The aim was to find the strain along [1-100] under uniaxial stress at which BiSbTe2 (P3m1) attained a volume per atom of 32.80 Å³ within 0.02 Å³. Calculations were performed with PBE+D3(BJ) in VASP. Only the settings -1.2, 0, +1.2 and +2.4 % were available for the calculations.

The search began at 0 %, which gave 32.93 Å³. The next step followed from the fact that stretching a crystal usually gives it more volume. Given that the value so far was too high, -1.2 % was evaluated and produced 32.79 Å³. At -1.2 %, the 32.79 Å³ obtained met the target. The search required two runs. Interpolated between the runs, the value of 32.80 Å³ corresponded to a setting of about -1.11 %.